Finding the crystal among crystals that contain cadmium with the wanted formation energy

Among 12 crystals that contain cadmium, we are looking for a formation energy of -0.693 eV/atom, within 0.050 eV/atom, calculating one candidate after another with PBEsol in SIESTA 5.4.2.

Below is the mean atomic mass for every candidate, known before the search starts.

| candidate | structure | mean atomic mass (u) |
|---|---|---|
| Mg4CdS5 | I-4m2 | 37 |
| NaGa2CdPd | P4/nmm | 76 |
| Mg3Cd5O8 | Pm | 48 |
| Cd3Te2Se | P-3m1 | 112 |
| MgCd2N2 | I4/mmm | 55 |
| CdPbTe2 | Fd-3m | 144 |
| CdAg2Sn | Heusler | 112 |
| CdHg4Te4S | Imm2 | 146 |
| Zn5CdSe2S4 | Cm | 60 |
| ZnCdHg3Te4Se | Cm | 137 |
| ScCdPS | R3m | 55 |
| Cd2Hg3Te2Se3 | R3m | 132 |

Previous calculations on crystals that contain cadmium show a pattern: where the mean atomic mass is higher, the formation energy is mostly higher as well. This steers our choice.

The first candidate is Mg4CdS5, and it gives -1.271 eV/atom.

To bring the value up to the target, we chose a crystal with a higher mean atomic mass, namely NaGa2CdPd at 76 u. The result is -0.224 eV/atom.

Drawing a straight line through the two latest results, the target should sit at a mean atomic mass of roughly 59 u. Among those left, Zn5CdSe2S4 is nearest at 60 u. Its result is -0.666 eV/atom.

This crystal meets the target of -0.693 eV/atom, which completes the search.